Matching a target mean nearest-neighbour distance within crystals of space group P4/mcc

Which of 15 crystals of space group P4/mcc has a mean nearest-neighbour distance of 2.257 Å, within 0.030 Å? I calculate the mean nearest-neighbour distance one candidate at a time with MACE-MPA-0 in MACE.

For guidance, here is the mean atomic mass of each candidate, known beforehand.

| candidate | mean atomic mass (u) |
|---|---|
| Nb4FeSi | 75.9 |
| Sr2ZrSnO6 | 48.1 |
| Sr2HfTiO6 | 49.8 |
| Nb4VSi | 75.1 |
| TaTe4 | 138.3 |
| TaI4 | 137.7 |
| Sr2NbRuO6 | 46.5 |
| Sr2RuSnO6 | 49.1 |
| Sr2HfRuO6 | 55.1 |
| Nb4CoSi | 76.4 |
| Mn4CoP | 51.6 |
| Sr2ZrHfO6 | 54.1 |
| Sr2TiSnO6 | 43.8 |
| La2AlGaO6 | 47.1 |
| SbTe4 | 126.4 |

For crystals of space group P4/mcc, earlier results show mean atomic mass and mean nearest-neighbour distance mostly rising together: a higher mean atomic mass usually means a larger mean nearest-neighbour distance. I pick candidates accordingly.

My first run is for Nb4VSi. The mean nearest-neighbour distance is 2.645 Å.

Too high. I pick Sr2TiSnO6, with a lower mean atomic mass of 43.8 u, and get 2.121 Å.

A linear estimate places the target at about 51.9 u in mean atomic mass. Among the remaining crystals, Mn4CoP (51.6 u) is nearest. Its result is 2.265 Å.

It matches the target of 2.257 Å, and I stop after three runs.